## Search among crystals that contain calcium for a set effective hole mass

The task is to find an effective hole mass of 0.16 mₑ, within 0.01 mₑ, among 9 crystals that contain calcium. Candidates are calculated one at a time using PBE in Elk. The crystal structures had been relaxed with PBEsol before these calculations.

Earlier calculations give the band gap of each candidate:

| candidate | band gap (eV) |
|---|---|
| Ca3PF3 (Pm-3m) | 2.251 |
| CaMg2As2 (P-3m1) | 1.214 |
| Ca3PCl3 (Pm-3m) | 1.742 |
| CaCd2As2 (P-3m1) | 0.354 |
| Ca3PH3 (Pm-3m) | 2.361 |
| CaS (rock salt) | 2.288 |
| CaZn2As2 (P-3m1) | 0.498 |
| CaSe (rock salt) | 1.968 |
| Ca6Sb2AsN (Fm-3m) | 0.591 |

In earlier results for crystals that contain calcium, the band gap and the effective hole mass mostly rose together, with a larger band gap matching a larger effective hole mass. This informs which candidate comes next.

The calculation for Ca3PF3, the first candidate, yields an effective hole mass of 0.48 mₑ.

Too high. The next choice is Ca3PCl3, whose band gap of 1.742 eV is smaller, and its result is 0.43 mₑ.

To bring the value down, the next candidate has a smaller band gap. This is CaMg2As2 at 1.214 eV, giving 0.24 mₑ.

The result exceeds the target. We move to a smaller band gap and take Ca6Sb2AsN (0.591 eV), which yields 0.16 mₑ.

With this, the crystal that was looked for is found.